I used LDA in CP2K 2026.2 to find which of 10 crystals that contain cadmium reaches an effective electron mass of 0.14 mₑ. The tolerance was 0.02 mₑ, and each run covered one candidate. The structures were not relaxed with the method used here. That step was done with PBEsol. Earlier calculations give the band gap of each candidate. Here they are:

```
candidate         structure  band gap (eV)
Ga4CdSnO8             F-43m          0.366
Sc2CdO4              spinel          2.746
Cd2Si2Sb3P               C2          0.409
Zn3Cd2Te4Se             R3m          0.471
Mg3Zn2CdO6               Cm          1.168
CdHBrO               P6_3mc          1.371
Zn4Cd2Hg2P4BrCl3       Fmm2          1.181
Rb2CdSeSO6             R-3m          3.171
Zn3CdHgSe5             Imm2          0.308
CdHClO               P6_3mc          2.253
```

I went by a trend seen in earlier results for crystals that contain cadmium. Those with a larger band gap mostly have a larger effective electron mass. The search began with Zn3CdHgSe5. That gives 0.04 mₑ. Too low, so I picked Zn3Cd2Te4Se, whose band gap is larger at 0.471 eV. Its result is 0.06 mₑ. That is too low. So the next candidate has a larger band gap: Mg3Zn2CdO6, at 1.168 eV. It gives 0.24 mₑ. The short answer is that the search found nothing. In total it took three runs. Based on what we computed and on the search rule, the band gap we need lies between 0.471 eV and 1.168 eV. I went through the candidates we had not tried yet. None of them has a band gap in that range. The best we got was 0.06 mₑ, for Zn3Cd2Te4Se.